Finding the biaxial strain in its plane that gives HfSn2SeS5 (single layer) the wanted film height

We want to know at what biaxial strain in its plane the film height of HfSn2SeS5 (single layer) comes to 3.176 Å, give or take 0.007 Å. To find out, we run PET-OMat-S in UPET. Calculations are limited to this set: -2.4, -1.2, 0, +1.2 and +2.4 %.

The first setting is 0 %, which gives 3.105 Å. That is too low. One run does not tell us which way to go, so we make a second run at -2.4 %, which gives 3.177 Å. That falls within the tolerance, so the search is finished. Between the runs, an interpolation puts exactly 3.176 Å at roughly -2.37 %.